## Data for Fe2Se3 (R-3c): density against share of Se replaced by S

The share of Se replaced by S at which the density of Fe2Se3 (R-3c) comes to 5.3 g/cm³, within 0.1 g/cm³, is sought. Calculations were performed with PBEsol in VASP. No settings other than 0, 33.3, 50, 83.3 and 100 % were considered in the calculations.

The value obtained in the first run, at 50 %, is 6.4 g/cm³. The value is too high. Since one run does not show which way to go, a second run is made at 83.3 %. It gives 5.7 g/cm³. Since the target was approached but not reached, the setting is moved further, to 100 %. This gives 5.3 g/cm³. The deviation from the target is within the tolerance. The search was therefore closed.

The runs are summarized in the following table in the order in which they were made.

```
share replaced (%)  density (g/cm³)
50                              6.4
83.3                            5.7
100                             5.3
```